### Selecting, from crystals that contain zirconium, a crystal of given longitudinal speed of sound

The question considered here is which of 15 crystals that contain zirconium reaches a longitudinal speed of sound of 4.70 km/s to within 0.20 km/s. Calculations in VASP 6.6.1 with PBEsol address it, candidate by candidate. For each candidate, the volume per atom has been determined in previous calculations, as summarised in the table below.

```
candidate,structure,volume per atom (Å³)
Zr3TiN4,Pm-3m,11.29
Zr2GeSnO8,Cmm2,11.77
BaZr2PbO6,Pmm2,14.61
Sr2ZrTiO6,P4/m,12.83
LuZrRu2,Heusler,17.25
Zr3Au,Pm-3n,20.24
ZrTaSi,Ima2,17.20
ZrTiCo2Sb2,P-4m2,17.35
Zr3Al3Cu2Pd,P-62m,16.60
ZrFe2Sn,Heusler,14.59
Zr2TaNbN4,P-6m2,11.05
Th2ZrO6,P-3m1,13.19
Cs2ZrBr6,Fm-3m,34.96
ZrTi3N4,Pm-3m,10.05
Zr3HfNi4Sn4,P-43m,18.56
```

Among crystals that contain zirconium, a larger volume per atom has generally been found to accompany a lower longitudinal speed of sound in earlier results. The selection of candidates is guided accordingly.

The search begins with Zr2TaNbN4, for which the calculation gives 7.46 km/s.

The result is above the target, which points to a crystal with a larger volume per atom. For Zr3Au, with a volume per atom of 20.24 Å³, the value obtained is 4.66 km/s.

With this result, the crystal sought has been found, the target of 4.70 km/s having been met after two runs.